For VCoSi (half-Heusler), the biaxial strain in the (001) plane giving a minimum direct gap of 1.38 eV, with a tolerance of 0.02 eV, was searched for. The calculations were carried out at the r2SCAN level using Quantum ESPRESSO. Prior to these calculations, the structures were relaxed with PBEsol. The accessible settings are restricted to -3, -2, -1 and 0 %, and no runs are possible at any other value.

A first calculation was made at -2 %, yielding 1.14 eV. With the value below the target and only one run available, a second point was required. At -3 %, 1.01 eV was obtained. The last two results, joined by a straight line, place the target at about -0.2 %. At 0 %, the nearest setting available, 1.38 eV was obtained. The target of 1.38 eV is thus met within the tolerance, and the search is ended after three runs.

In the table below, each run described above is given in the order of execution.

```
strain (%)  minimum direct gap (eV)
-2                             1.14
-3                             1.01
0                              1.38
```